Among 11 crystals that contain chlorine, one with a bulk modulus of 49 GPa within 1 GPa is sought. Candidates are calculated one after another using PBE in VASP. From earlier calculations, the candidates have the following values of formation energy.

```
candidate                  formation energy (eV/atom)
Cs2CdCl4 (I4/mmm)                              -1.668
CsRbHfCl6 (F-43m)                              -2.047
Cs2Ca2Br5Cl (I4/mmm)                           -2.115
KHgCl3 (cubic perovskite)                      -1.108
CsPbI2Cl (Pmmm)                                -1.248
LiAgCl2 (P3m1)                                 -1.159
Li6CdCl8 (Fm-3m)                               -1.684
Bi4PClO4 (C2/m)                                -0.920
Pb2BrClF2 (P4mm)                               -1.764
CsRbTiCl6 (F-43m)                              -1.865
CuCl (zinc blende)                             -0.409
```

For crystals that contain chlorine, previous results show a higher bulk modulus in most cases where the formation energy is higher. This relation directs the search.

1. The first candidate is CsRbTiCl6, with a bulk modulus of 10 GPa.
2. This is too low, so a crystal with a higher formation energy is taken next: Bi4PClO4, whose formation energy is -0.920 eV/atom. It gives 47 GPa.
3. The value lies below the target. The search therefore moves to CuCl, with a higher formation energy of -0.409 eV/atom, and obtains 49 GPa.

With its result inside the tolerance, this crystal is the one sought, and no further candidates are examined.